Target: mean nearest-neighbour distance of 2.2213 Å for TaNb4N5 (Amm2), within 0.0006 Å. Setting to vary: biaxial strain in the (001) plane. Calculations with PBEsol in VASP. We can compute at 0, +0.75, +1.5 and +2.25 % and at no other settings.

At 0 % the value is 2.2118 Å. Value too low at this point. Stretching a crystal usually moves its atoms apart, so we try +0.75 % next. The run gives 2.2168 Å. From a straight line through the last two results: about +1.42 %. Nearest setting, +1.5 %, gives 2.2216 Å. This meets the target of 2.2213 Å. Done after three runs.